The biaxial strain in the (001) plane that gives Y2C3N6 (C2/m) a chosen band gap

The question here is at which biaxial strain in the (001) plane the band gap of Y2C3N6 (C2/m) reaches 2.41 eV, within 0.01 eV. It is answered with PBEsol calculations in the unnamed code. Calculations for this entry are available only at -2.4, -1.2, 0, +1.2 and +2.4 %.

At 0 %, the starting point, the calculation yields 2.36 eV. The value lies below the target. With only one point it is unclear in which direction to move, so the next run is at -1.2 %. It gives 2.31 eV.

A linear estimate from the last two results puts the target near +1.2 %, so the next run is at +1.2 %, the closest setting available, and gives 2.41 eV. The value is close enough to the target of 2.41 eV, which ends the search after three runs.